Locating a crystal of required entropy at 298 K among crystals of the Cu3Au type

Among 13 crystals of the Cu3Au type we look for a crystal whose entropy at 298 K is 50.78 J/(K·mol of atoms) to within 0.50 J/(K·mol of atoms). Each candidate is calculated separately with PET-OMAD-S, using UPET. For each candidate, the table lists the mean nearest-neighbour distance obtained in earlier calculations.

```
candidate  mean nearest-neighbour distance (Å)
CuRh3                                    2.644
ZrHg3                                    3.081
LiAl3                                    2.828
Ag3Pd                                    2.830
IrRu3                                    2.674
VIr3                                     2.682
AlAg3                                    2.841
Cu3Pd                                    2.584
NbIr3                                    2.746
PtRu3                                    2.686
TaIr3                                    2.745
Au3Pd                                    2.844
NbRh3                                    2.718
```

Among crystals of the Cu3Au type, earlier results show a common trend: the larger the mean nearest-neighbour distance, the higher the entropy at 298 K, in most cases. This trend directs the search. For PtRu3, chosen first, the result is 31.55 J/(K·mol of atoms). The value is too low. Moving to a larger mean nearest-neighbour distance, we calculate Au3Pd, whose mean nearest-neighbour distance is 2.844 Å, and obtain 43.17 J/(K·mol of atoms). Since the value falls short of the target, we turn to a crystal with a larger mean nearest-neighbour distance, ZrHg3 (3.081 Å). Its result is 50.78 J/(K·mol of atoms). With a result this close to 50.78 J/(K·mol of atoms), this crystal is the one looked for, and the search is complete.